The question here is which pressure brings the change in volume per atom of La2GeI2 (R-3m) to −6.461 %, within 0.500 %. I ran PET-OMat-S+D3(BJ) in UPET to find it. The available runs cover 2, 4, 6 and 8 GPa and nothing in between.

The first run, at 8 GPa, gives −17.023 %. My first run used a setting at one end of the available range, and the value came out too low. That left only the settings on one side. I ran 6 GPa next, and it gave −14.119 %. A straight line through the last two runs reaches the target at about 0.7 GPa. The nearest setting available is 2 GPa, which gives −6.417 %. This result meets the target within the tolerance, and three runs were enough.